Calculations with PBEsol, performed in Quantum ESPRESSO, are used to determine the biaxial strain in the (0001) plane at which the elastic constant C33 of RbYS2 (R-3m) equals 94 GPa to within 1 GPa. Calculations are available only at the following settings: -3, -2, -1 and 0 %.

The first run, at 0 %, gives 84 GPa.

The first run lay at the limit of the available settings, and its value is too low. Of the settings left, −2 % is taken next. The result is 94 GPa.

This value satisfies the tolerance, and the search therefore ends.